At what strain along [010] under uniaxial stress does the uniaxial stress of As2Se3 (C2/m) come to 1.6 GPa, give or take 0.2 GPa? This search answers the question with rev-vdW-DF2 calculations run in Quantum ESPRESSO 7.5. Runs are available at -2, -1, +1 and +2 % and at no other settings.

At +1 %, the starting point, the calculation yields 0.8 GPa. The value obtained so far is too low. Since more stretching needs more tensile stress, the next run uses +2 %, which gives 1.6 GPa. With this result inside the tolerance, we stop after two runs.